### Finding a crystal with a set minimum direct gap among crystals of space group Fm-3m

The question is which of 10 crystals of space group Fm-3m has a minimum direct gap of 4.5 eV, within 0.1 eV. I answer it by calculating the candidates one after another with r2SCAN0 in VASP. The crystal structures used here had already been relaxed with r2SCAN before I ran these calculations. The following table lists the known mean atomic mass for each candidate.

| candidate | mean atomic mass (u) |
|---|---|
| Rb2PbCl6 | 65.6 |
| Rb2TeCl6 | 56.8 |
| Rb2SnBr6 | 85.5 |
| Rb2SnI6 | 116.8 |
| Rb2TeI6 | 117.8 |
| ZrTiPb2O6 | 64.9 |
| Rb2TeBr6 | 86.4 |
| Rb2SnF6 | 44.8 |
| Rb2ZrCl6 | 52.8 |
| Rb2SnCl6 | 55.8 |

For crystals of space group Fm-3m, the minimum direct gap is mostly smaller where the mean atomic mass is higher, according to earlier results. This guided my choice. The first calculation, for Rb2TeI6, gives 3.0 eV. Since the result is too low, I moved to Rb2TeBr6, whose mean atomic mass is lower at 86.4 u. The result is 3.7 eV. A straight line through the last two results puts the target at a mean atomic mass of about 50.5 u. Of the remaining candidates, Rb2ZrCl6 comes nearest (52.8 u), and it gives 6.0 eV. The value is above the target. I therefore chose Rb2PbCl6, with its higher mean atomic mass of 65.6 u, and got 3.2 eV. From a linear estimate over the last two runs, the mean atomic mass should be about 59.7 u. The closest remaining candidate is Rb2TeCl6 at 56.8 u, which gives 4.5 eV. With this result, I have found the crystal I was looking for, after five runs.